Tuning the volume per atom of TaNbVN3 (Pm) by changing the biaxial strain in the (100) plane

Here we want to know what biaxial strain in the (100) plane brings the volume per atom of TaNbVN3 (Pm) to 10.462 Å³, within a tolerance of 0.030 Å³. Each step is a calculation with MACE-MPA-0 using MACE 0.3.16. In this tutorial, the only settings we can run are -2.4, -1.2, 0, +1.2 and +2.4 %.

The first calculation, at -2.4 %, gives 9.998 Å³. So far the value is too low. Since stretching a crystal usually gives it more volume, the next setting should lie on the side this points to, so we try -1.2 %. It gives 10.139 Å³. From the last two runs, a linear estimate puts the target at roughly +1.5 %. We take +1.2 %, the nearest available setting, and obtain 10.445 Å³. This meets the target of 10.462 Å³: at +1.2 %, the result is 10.445 Å³, found after three runs in total.